## Selecting from aluminium vacancies by their defect formation energies

This section searches 14 aluminium vacancies for a crystal with a defect formation energy of 2.711 eV, to within 0.400 eV. Each candidate in turn is calculated in MACE with MACE-MPA-0+D3(BJ).

Earlier calculations give the outward shift of the neighbours of each candidate, as listed in the following table.

```
candidate,crystal structure,defect,mean outward shift of neighbours (Å)
AlGa2N3,P3m1,"Al vacancy (site 1 of 2), cell of 35 atoms",0.30
Ba2TaAlO6,Fm-3m,"Al vacancy, cell of 39 atoms",0.10
Al4Se3S,P3m1,"Al vacancy (site 1 of 4), cell of 31 atoms",-0.67
Al3BN4,P-42m,"Al vacancy (site 1 of 2), +2.4% biaxial strain in the (001) plane, cell of 31 atoms",0.17
Al2CuAgSe4,I-4,"Al vacancy (site 1 of 2), cell of 31 atoms",-0.22
ScAl6GaN8,C2/m,"Al vacancy (site 2 of 3), cell of 47 atoms",0.14
InAlN2,Pmc2_1,"Al vacancy, cell of 31 atoms",0.25
MgAlInO4,R3m,"Al vacancy, cell of 27 atoms",0.22
ScAl2GaO6,Cm,"Al vacancy (site 1 of 2), cell of 29 atoms",0.15
Na7Al3O8,P-1,"Al vacancy (site 3 of 3), cell of 35 atoms",0.23
Al2GaAs2P,Cm,"Al vacancy (next to 2 As and 2 P), cell of 35 atoms",-0.27
LaAlO3,I4/mcm,"Al vacancy, cell of 39 atoms",0.10
Al2In3As5,R3m,"Al vacancy (site 2 of 2), cell of 39 atoms",-0.53
TaAlO4,Pbcn,"Al vacancy, cell of 47 atoms",0.15
```

In the search that follows, one guide is the trend seen earlier for aluminium vacancies: where the outward shift of the neighbours is larger, the defect formation energy is mostly higher as well.

Calculated first, the Al vacancy in Al3BN4 has a defect formation energy of 6.609 eV.

Being too high, the value points to a smaller outward shift of the neighbours. Accordingly, the Al vacancy in Al2CuAgSe4 (-0.22 Å) is calculated next, giving 3.139 eV.

Drawing a straight line through the last two points, one expects the target at an outward shift of the neighbours of roughly -0.27 Å. The nearest remaining crystal is the Al vacancy in Al2GaAs2P, with -0.27 Å, which yields 3.489 eV.

The step to the Al vacancy in Al2GaAs2P did not bring the value closer to the target, despite the rule of thumb. Evidently the outward shift of the neighbours is not the only factor, and the search proceeds. Since the value exceeds the target, the search moves to the Al vacancy in Al2In3As5, whose outward shift of the neighbours of -0.53 Å is smaller. Its result is 2.588 eV.

That matches the target of 2.711 eV within the tolerance, so this is the crystal that was looked for.